Search for the number of layers that yields a specified electron affinity in InSe (C2/m)

Calculations with PBE+D3, performed in GPAW 26.7.0, are used to find the number of layers that brings the electron affinity of InSe (C2/m) to 4.01 eV within 0.02 eV. The geometries were not relaxed in these calculations but had been optimized earlier with PBE+D3(BJ). Only the settings 1, 2, 3 and 4 layers could be sampled in the runs.

At 3 layers, a value of 3.95 eV is obtained. As the value is too low and one run gives no indication of the direction to take, the calculation is repeated at 1 layer, yielding 3.50 eV. The last change moved the result away from the target. The setting is therefore changed in the opposite direction, to 4 layers, which gives 4.01 eV. The target value, 4.01 eV, is thus reached within the tolerance, and the search was stopped.